Looking through crystals that contain tin for a given density

The aim is to find, among 13 crystals that contain tin, a crystal whose density is 6.1 g/cm³ within 0.2 g/cm³. We calculate one candidate after another, using AM05 in Quantum ESPRESSO. The table below lists the known mean atomic mass of each candidate.

```
candidate                  mean atomic mass (u)
SnPbO3 (P4mm)                             74.78
Na2HgSn (F-43m)                           91.32
SnPbTe2 (R-3m)                           145.28
SnPbSe2 (R-3m)                           120.96
HfSnPb2O6 (P4/mmm)                        80.76
Si3Sn5 (Cm)                               84.73
SnSe (rock salt)                          98.84
PtSn2 (fluorite)                         144.17
Ca6SiSnO2 (P4/mmm)                        41.93
HfSnS4 (Cmmm)                             70.91
Au2PdSn (P-6m2)                          154.77
CaSnO3 (cubic perovskite)                 41.36
SiSn (zinc blende)                        73.40
```

Within crystals that contain tin, earlier results show the mean atomic masses and densities mostly rising together, with a higher mean atomic mass usually meaning a higher density. This is what guides our choice.

1. Starting with HfSnS4, we get 5.2 g/cm³.
2. Too low, so we move to a higher mean atomic mass and try Si3Sn5 (84.73 u). Its result is 4.9 g/cm³.
3. The result for Si3Sn5 moved away from the target, against the rule of thumb, so the mean atomic mass is not all that counts. We carry on with the search. To bring the result up, we choose SnSe, whose mean atomic mass is higher at 98.84 u. The calculation gives 6.2 g/cm³.

Its value matches the target of 6.1 g/cm³ within the tolerance, so this is the crystal the search was meant to find.